Biaxial strain in the (001) plane and the volume per atom of Si2Sn3 (Cm)

The target was a volume per atom of 27.798 Å³, within 0.060 Å³, for Si2Sn3 (Cm), to be reached by choosing the biaxial strain in the (001) plane. The calculations were done with r2SCAN in VASP. The settings open to the runs were limited to -3, -2, -1 and 0 %.

The first calculation was done at 0 % and gave 28.524 Å³. At this point the result was too high. It is known that stretching a crystal usually gives it more volume, so the search moved to −2 %. This gave 27.767 Å³. Since this lay within the tolerance, the search was complete.